### Matching a target density of states near the Fermi level within a set of crystals of space group Cmcm that contain nickel

The question here is which of 8 crystals of space group Cmcm that contain nickel has a density of states near the Fermi level of 0.55 states/eV per atom, within 0.01 states/eV per atom, where the density of states near the Fermi level is calculated with r2SCAN in the unnamed plane-wave code one candidate at a time. Earlier calculations already give the volume per atom of each candidate, as listed in the table below.

| candidate | volume per atom (Å³) |
|---|---|
| AlNi | 12.23 |
| NiB | 7.90 |
| Ni2W | 12.09 |
| NiCu2 | 11.06 |
| LaNi | 22.72 |
| SrNiS2O | 17.14 |
| TiNi | 13.52 |
| NiP | 12.12 |

Since earlier results for crystals of space group Cmcm that contain nickel show that those with a larger volume per atom mostly have a higher density of states near the Fermi level, we let the volume per atom guide which candidate comes next. A first calculation for Ni2W gives a density of states near the Fermi level of 0.41 states/eV per atom. Below target. The next choice is SrNiS2O, with a larger volume per atom of 17.14 Å³. Its result is 0.45 states/eV per atom. Because the result is too low, we choose LaNi next, whose volume per atom of 22.72 Å³ is larger. Its value is 0.82 states/eV per atom. The search ends here without a match. Going by the results so far and the rule that guided the search, the crystal we are after should have a volume per atom between 17.14 Å³ and 22.72 Å³, but none of the candidates we have not yet tried falls in that range. The closest result came from SrNiS2O, at 0.45 states/eV per atom.